This memo tracks a search: for MoTe2 (P6_3/mmc), what strain along [1-100] under uniaxial stress brings the band gap to 0.996 eV within 0.005 eV? Each run uses HSE06@PBE in GPAW. Structural relaxation was done separately and earlier, with rVV10. The settings available for runs are 0, +1.2, +2.4 and +3.6 %, and only those.

At 0 %, the first result is 1.091 eV. Too high at the very first setting, which was already at the edge of the range. So the search can only continue on one side, and +1.2 % is the next stop. It returns 1.057 eV. A straight line through the last two runs reaches the target at about +3.4 %. The nearest available setting is +3.6 %, which gives 0.997 eV. The search ends here, since this is within the tolerance. Total: three runs.